From a set of 8 crystals of space group P-62m, a crystal with a maximum zone-centre phonon frequency without LO shift of 120.5 cm⁻¹, within 10.0 cm⁻¹, is to be found. For this, r2SCAN calculations in the unnamed code are carried out on one candidate after another.

The table below lists the volume per atom of each candidate, as obtained in earlier calculations.

| candidate | volume per atom (Å³) |
|---|---|
| ThRb2F6 | 17.34 |
| BaF2 | 17.75 |
| TaW2N3 | 10.37 |
| Cs5AgTe3 | 55.09 |
| Ca2H3NO6 | 9.64 |
| Mo6As5P | 15.86 |
| CaF2 | 12.12 |
| SrF2 | 14.54 |

For crystals of space group P-62m, the maximum zone-centre phonon frequency without LO shift is mostly lower where the volume per atom is larger, according to earlier results. This relation informs the selection. The first candidate is TaW2N3, with a calculated maximum zone-centre phonon frequency without LO shift of 591.1 cm⁻¹. As the value is too high, a candidate with a larger volume per atom is selected, namely Mo6As5P, with 15.86 Å³. Its result is 362.4 cm⁻¹. On a linear estimate from the last two results, the target corresponds to a volume per atom of about 21.67 Å³. The nearest remaining candidate is BaF2, with 17.75 Å³. It gives 347.8 cm⁻¹. This is above the target, so a crystal with a larger volume per atom is taken next. The choice is Cs5AgTe3, whose volume per atom is 55.09 Å³, and it gives 121.0 cm⁻¹. The result matches the target of 120.5 cm⁻¹ within the tolerance, so this crystal is the one sought, found after four runs.